**Finding the strain along [100] under uniaxial stress that gives Si3Sn6Pb (Cm) the wanted volume per atom**

We look for the strain along [100] under uniaxial stress that gives Si3Sn6Pb (Cm) a volume per atom of 31.47 Å³, within 0.02 Å³. Each run is a SevenNet-l3i5 calculation in SevenNet. The available settings are -4.5, -3, -1.5 and 0 %. No other values can be used.

The search starts at 0 %, with a result of 31.63 Å³. The value so far is too high. Since stretching a crystal usually gives it more volume, we move to −3 %. It gives 31.30 Å³. A straight line through the last two runs reaches the target at about −1.5 %. The nearest available setting is −1.5 %. It gives 31.47 Å³. We are close enough to 31.47 Å³ now, so we stop. In total we made three runs.